Out of 16 crystals that contain barium, the goal is one with a band gap of 1.90 eV, within 0.20 eV. Candidates are calculated one after another with r2SCAN in GPAW.

Here are the formation energies of the candidates, taken from calculations done before:

```
candidate,structure,formation energy (eV/atom)
BaSr2Pb3O9,P4/mmm,-1.85
Ba2TiTaO6,P4/mmm,-3.29
BaTi3Pb2O9,Cmmm,-2.79
BaIn2AgIr,I4mm,-0.30
BaSrF4,P4/nmm,-4.17
Ba2TiNbS6,P-3m1,-1.88
BaMgSi,P4/nmm,-0.47
Ba2Cl2O,Cmmm,-2.76
Ba2GeTeSe2S,Pm,-1.52
BaAs2,P6/mmm,-0.88
Ba3ZrHf2O9,P4/mmm,-3.62
BaAu2Sn2,P4/nmm,-0.64
Ba4ZrHf2TiO12,P4/mmm,-3.55
Ba3HfTi2O9,P4/mmm,-3.44
BaCaCu4O4,I-4m2,-1.45
Cs2BaSnBr2Cl4,I4/mmm,-2.03
```

Among crystals that contain barium, a higher formation energy has mostly gone together with a smaller band gap in earlier results, and we can use that to pick candidates.

I started with BaSr2Pb3O9, which gives 0.00 eV. To bring the value up, the next candidate needs a lower formation energy. That is BaTi3Pb2O9, with −2.79 eV/atom, which gives 2.00 eV. So this crystal is the one, found after two runs.